Locating the strain along [0001] under uniaxial stress that yields a desired mean nearest-neighbour distance for In4Ag3Au (P3m1)

This section locates the strain along [0001] under uniaxial stress at which the calculated mean nearest-neighbour distance of In4Ag3Au (P3m1) equals 2.8976 Å, within 0.0010 Å. All runs use PBEsol in VASP. Only the settings 0, +0.8, +1.6 and +2.4 % are admissible for the calculations.

At 0 %, the initial calculation yields 2.8755 Å. +0.8 % is chosen next because the value is too low and stretching a crystal usually moves its atoms apart. This run gives 2.8830 Å.

The last two results, joined by a straight line, meet the target at roughly +2.36 %. At +2.4 %, the nearest setting, the calculation yields 2.8973 Å. This lies within the tolerance, and the search ends after three runs.